**Finding the biaxial strain in the (001) plane that gives Al2Pt (antifluorite) a chosen volume per atom**

We want to find the biaxial strain in the (001) plane at which Al2Pt (antifluorite) has a volume per atom of 18.285 Å³, within 0.020 Å³. To find it, we use calculations with RPBE, carried out in SIESTA. Calculations are available only at the following settings: -1, 0, +1 and +2 %.

At 0 %, the first calculation gives 17.996 Å³. The value so far is too low. Since stretching a crystal usually gives it more volume, the next setting should lie on the side this indicates, so we try +1 %. It gives 18.132 Å³. Taking the last two runs and joining them with a straight line, we expect the target at roughly +2.1 %. The closest available setting, +2 %, gives 18.282 Å³. This lies close enough to the target, and we stop here.

All the runs discussed so far appear in the table below, listed in the order they were done.

```
strain (%)  volume per atom (Å³)
0                         17.996
1                         18.132
2                         18.282
```